Out of 16 crystals that contain caesium, one is sought whose minimum direct gap equals 4.76 eV within 0.10 eV. The minimum direct gap is computed candidate by candidate with HSE06 in VASP.

For each candidate, earlier calculations provide the formation energy. They are summarised below.

| candidate | structure | formation energy (eV/atom) |
|---|---|---|
| CsZnSb | P-6m2 | -0.47 |
| CsBaI3 | Cmcm | -1.97 |
| CsPbI3 | Cmcm | -1.21 |
| CsRbS | P4/nmm | -0.97 |
| CsNO3 | R3m | -1.01 |
| CsNa2Sb | Heusler | -0.43 |
| CsZnAs | P-6m2 | -0.52 |
| CsCaI3 | Cmcm | -1.84 |
| CsMg4As2P | P4/mmm | -0.77 |
| CsSnI3 | Cmcm | -1.09 |
| CsNa2P | Heusler | -0.19 |
| CsZnP | P-6m2 | -0.45 |
| Cs2NiBrCl5 | I4mm | -1.25 |
| CsIBr2 | R-3m | -1.12 |
| Cs2Sn2O3 | R-3m | -1.42 |
| CsNa2Bi | Heusler | -0.40 |

Earlier work on crystals that contain caesium links the formation energy to the minimum direct gap inversely. Where the formation energy is higher, the minimum direct gap mostly falls. This guides the selection.

The first candidate is CsRbS. Its minimum direct gap comes out as 2.83 eV. The result is below the target. Moving to a lower formation energy leads to CsCaI3, whose formation energy is -1.84 eV/atom. The calculation gives 4.71 eV. This crystal meets the target of 4.76 eV within the tolerance. Two runs were needed in total.